Selection among crystals of two elements of a crystal with a prescribed mean nearest-neighbour distance

One of 9 crystals of two elements with a mean nearest-neighbour distance of 2.598 Å, within a tolerance of 0.050 Å, is sought. The candidates are calculated in turn with rVV10, using the unnamed code. The candidates are listed below together with their mean atomic mass, which is already known.

| candidate | mean atomic mass (u) |
|---|---|
| SnS2 (P6_3mc) | 60.94 |
| Se2C (R-3c) | 56.65 |
| FeCo (CsCl type) | 57.39 |
| Sn3Te4 (R-3m) | 123.79 |
| AlSe (P6_3mc) | 52.98 |
| CS2 (R-3c) | 25.38 |
| GeSe (Pnma) | 75.80 |
| Te2C (R-3c) | 89.07 |
| Bi2Te3 (R-3m) | 160.15 |

In earlier results for crystals of two elements, the mean nearest-neighbour distance mostly rises with the mean atomic mass, a higher mean atomic mass going with a larger mean nearest-neighbour distance. This trend guides the selection. As the first candidate, AlSe is taken. Its mean nearest-neighbour distance comes out as 2.486 Å. The value is too low. The next candidate is therefore SnS2, whose mean atomic mass is higher, at 60.94 u, and for which 2.623 Å is obtained. The result lies within the tolerance of the target, so this is the crystal that was looked for, and the search is concluded after two runs.